The question here is which of 9 crystals of space group P2/c that contain oxygen has an effective hole mass of 1.95 mₑ, to within 0.06 mₑ. I calculated the effective hole mass of the candidates one after another with PBE, using VASP.

From earlier calculations, I compiled the minimum direct gap of all candidates, as listed below.

| candidate | minimum direct gap (eV) |
|---|---|
| SiGeO4 | 2.91 |
| TaInO4 | 3.70 |
| HfSnO4 | 3.20 |
| YNbO4 | 3.77 |
| Mg2SO4 | 1.58 |
| LaTaO4 | 4.13 |
| NbBiO4 | 2.26 |
| Cd2SO4 | 2.41 |
| LuNbO4 | 3.61 |

Earlier results for crystals of space group P2/c that contain oxygen show that those with a larger minimum direct gap mostly have a larger effective hole mass. I used this trend to guide the choice of candidates. The first candidate was LuNbO4, for which I obtained an effective hole mass of 1.76 mₑ. The result lies below the target, which calls for a larger minimum direct gap. I took YNbO4, at 3.77 eV, and its calculation gave 1.79 mₑ. The value falls short of the target. I therefore chose a candidate with a larger minimum direct gap, namely LaTaO4 (4.13 eV), and obtained 1.92 mₑ. This agrees with 1.95 mₑ within the tolerance, so no further candidates needed to be examined.